# The volume per atom of ZrTiNb4N6 (C2) as a function of pressure

For ZrTiNb4N6 (C2), which pressure brings the volume per atom to 10.321 Å³, give or take 0.010 Å³? We find out by running PBEsol in VASP 6.6.1. In this set of calculations, runs are possible at 0, 3, 6 and 9 GPa and nowhere in between.

We start at 0 GPa and get 10.512 Å³. We are too high at the moment. Recall that pressure lowers the volume per atom. Following that, we try 6 GPa next, which gives 10.320 Å³. This lands close enough to 10.321 Å³, and we stop.